This experiment searches 13 crystals that contain tantalum for a formation energy of -2.6629 eV/atom, allowing 0.1000 eV/atom either way. Each candidate is calculated separately with LDA, using SIESTA.

The table below summarises the mean nearest-neighbour distance for each candidate, taken from earlier calculations.

```
candidate	mean nearest-neighbour distance (Å)
TaAl6W (C2/m)	2.6637
TaW2Mo2 (I4/mmm)	2.7121
HfTaCN (R3m)	2.2061
TaGe (zinc blende)	2.4775
TaVS5 (I4mm)	2.1989
TaNbW2TeSe7 (Cm)	2.5600
LiTaS3 (Amm2)	2.2885
Hf2Ti2TaN5 (R3m)	2.1592
TaAl5 (R-3c)	2.7130
TaNbPdS6 (Cm)	2.3859
ScTaSn2O6 (Pmm2)	2.0024
Ta3Ru3P2 (Pm)	2.4251
KTaO2 (P6_3/mmc)	2.2324
```

For crystals that contain tantalum, earlier results suggest that the mean nearest-neighbour distance and the formation energy mostly rise together. Candidates with a larger mean nearest-neighbour distance are therefore expected to have a higher formation energy.

1. The first candidate is TaAl5, with a formation energy of -0.1994 eV/atom.
2. The value is too high, so the search turns to a smaller mean nearest-neighbour distance: TaVS5, at 2.1989 Å, gives -0.5462 eV/atom.
3. The value is too high. We move to a smaller mean nearest-neighbour distance and take ScTaSn2O6 (2.0024 Å), which gives -2.7313 eV/atom.

The result matches the target of -2.6629 eV/atom within the tolerance, and this crystal is the one sought. The search ends after three runs.